The question is at which share of Ni replaced by Cu the distance to the site's neighbours of Ni3Pt2Ru (C2/m) reaches 2.6309 Å, within 0.0007 Å. I answered it with PBEsol calculations in the unnamed code. Runs are possible only at 0, 5.56, 8.33 and 16.67 %.

The first run, at 8.33 %, gives 2.6292 Å. Too low. One point does not tell which way to move, so the next run is at 5.56 % and gives 2.6284 Å.

Drawing a straight line through the last two results puts the target near 14.2 %. I ran the nearest setting, 16.67 %, and got 2.6313 Å. This meets the target of 2.6309 Å within the tolerance, and the search stops after three runs.

The table lists every run from the steps above, in order.

| share replaced (%) | mean distance to neighbours (Å) |
|---|---|
| 8.33 | 2.6292 |
| 5.56 | 2.6284 |
| 16.67 | 2.6313 |